# Share of Si replaced by Ge needed for a chosen density in Si (diamond)

The density of Si (diamond) should come to 4.7 g/cm³, give or take 0.1 g/cm³. We vary the share of Si replaced by Ge and compute the density with PBE in CP2K. We can only run the calculations at 0, 37.5, 50, 87.5 and 100 %.

At 37.5 %, the first run gives 3.4 g/cm³. The value is too low, but the direction is not yet known. A second run at 50 % gives 3.8 g/cm³.

A linear estimate from the last two runs points to about 78 %. We run the nearest setting, 87.5 %, and get 4.7 g/cm³. The result meets the tolerance. We stop here.